**Matching a wanted bulk modulus across crystals that contain tin**

Sought among 14 crystals that contain tin: a bulk modulus of 25.4 GPa, within 5.0 GPa. Candidates are calculated one at a time with PET-MAD-S 1.6 in UPET 0.3.1. From previous calculations, the candidates have the following formation energies:

| candidate | structure | formation energy (eV/atom) |
|---|---|---|
| Sn5C3 | Pmm2 | 0.79 |
| AgAuPd2Sn | P3m1 | -0.17 |
| Ge3Sn3N8 | R3 | 0.11 |
| Be2SiSnSb4 | I-4 | 0.01 |
| Si8GeSnC10 | P1 | -0.13 |
| SnPb3SeS3 | Pm-3m | -0.61 |
| Ge4Sn3Te6Se | Cm | -0.15 |
| SnPb2TeS2 | P3m1 | -0.54 |
| CuAg2Sn | Pmn2_1 | 0.09 |
| Cs2SnPbCl6 | Fm-3m | -1.72 |
| Cu3Au2PdSn6 | R3 | -0.12 |
| CuAg5Sn2 | Pmm2 | 0.06 |
| MgCdSn3Se5 | Cm | -0.65 |
| SiSn3Se7S | P1 | -0.43 |

For crystals that contain tin, earlier results link a higher formation energy mostly to a higher bulk modulus. The choice of candidates follows this.

1. Starting with SnPb3SeS3: bulk modulus 54.2 GPa.
2. Above the target, so a lower formation energy is tried next. MgCdSn3Se5, at -0.65 eV/atom, gives 42.6 GPa.
3. The value is above the target, so the next candidate has a lower formation energy. This is Cs2SnPbCl6 (-1.72 eV/atom), which gives 24.1 GPa.

Match found after three runs: this crystal meets 25.4 GPa within tolerance.